Which of 9 crystals that contain titanium has a minimum direct gap of 3.19 eV, to within 0.04 eV? Each candidate is calculated in turn with r2SCAN in the unnamed plane-wave code. For reference, the table below lists the shortest interatomic distance of every candidate from previous calculations.

```
candidate                  shortest distance (Å)
BaTiO3 (R3m)                               1.872
SrTiO3 (cubic perovskite)                  1.953
BaTiO3 (cubic perovskite)                  1.997
PbTiO3 (P4mm)                              1.741
CaTiO3 (cubic perovskite)                  1.926
PbTiO3 (cubic perovskite)                  1.968
BaTiO3 (Amm2)                              1.853
TiO2 (anatase)                             1.933
BaTiO3 (P4mm)                              1.822
```

The choice is guided by earlier results for crystals that contain titanium: in these, the minimum direct gap is mostly smaller where the shortest interatomic distance is larger.

Starting with BaTiO3 (cubic perovskite), the result is 2.28 eV. This is too low, so a crystal with a smaller shortest interatomic distance is tried next: BaTiO3 (P4mm), whose shortest interatomic distance is 1.822 Å. It gives 2.71 eV. The result falls short of the target, so a crystal with a smaller shortest interatomic distance is needed. PbTiO3 (P4mm), with 1.741 Å, gives 3.16 eV. That matches the target of 3.19 eV, and the search stops after three runs.